**Tuning the density of Mg3ZnS4 (Pm-3m) by share of S replaced by Se**

For Mg3ZnS4 (Pm-3m) I looked for the share of S replaced by Se that gives a density of 4.304 g/cm³, accepting a deviation of up to 0.070 g/cm³. The calculations were done with SevenNet-l3i5 in SevenNet 0.13.0. For this check, calculations are possible at 0, 25, 50, 75 and 100 % only, and I cannot add intermediate settings.

My first setting was 0 %, which gives 3.135 g/cm³.

I began at one end of the available settings. The value was too low, so the only settings left to try were on one side, and I continued with 25 %. It gave 3.537 g/cm³.

A linear estimate from the last two points puts the target near 73 %. I ran the closest setting, 75 %, and got 4.258 g/cm³.

That is within tolerance, so I stopped there.

For reference, I have collected all runs in the table that follows, in the order in which they were made.

```
share replaced (%),density (g/cm³)
0,3.135
25,3.537
75,4.258
```